### Locating a prescribed density of states near the Fermi level within a set of crystals that contain indium

We seek a crystal with a density of states near the Fermi level of 0.34 states/eV per atom, within 0.01 states/eV per atom, among 11 crystals that contain indium. Each candidate is calculated in turn with r2SCAN, using VASP.

The table below lists the mean nearest-neighbour distance for each candidate. These values come from earlier calculations.

| candidate | structure | mean nearest-neighbour distance (Å) |
|---|---|---|
| GaIn2SbN2 | Imm2 | 2.1555 |
| Ga2InBi2P | I-4m2 | 2.6283 |
| InAuSe2 | P3m1 | 2.5823 |
| ScInAu2 | Heusler | 2.9205 |
| Ga2In2Te3Se | Pmm2 | 2.9165 |
| InCu2 | P-3m1 | 2.5894 |
| Ti3InC | Pm-3m | 2.2931 |
| In3CuAg2Sn2 | Pm | 2.7945 |
| In2PN | P-3m1 | 2.4981 |
| InAgPb2 | P-6m2 | 2.9212 |
| MgIn2O4 | I4/mmm | 1.9557 |

In crystals that contain indium, the density of states near the Fermi level has mostly increased with the mean nearest-neighbour distance in earlier results. The search relies on this tendency when choosing candidates.

First, InAgPb2 is examined. Its density of states near the Fermi level is 0.42 states/eV per atom. The target lies below this value. The next crystal should have a smaller mean nearest-neighbour distance, and In3CuAg2Sn2, at 2.7945 Å, is chosen. Its result is 0.40 states/eV per atom. Drawing a straight line through the two latest results gives a mean nearest-neighbour distance of roughly 2.4144 Å. Among those left, In2PN lies nearest, at 2.4981 Å. It yields 0.34 states/eV per atom. With this result the sought crystal is found. The search is complete.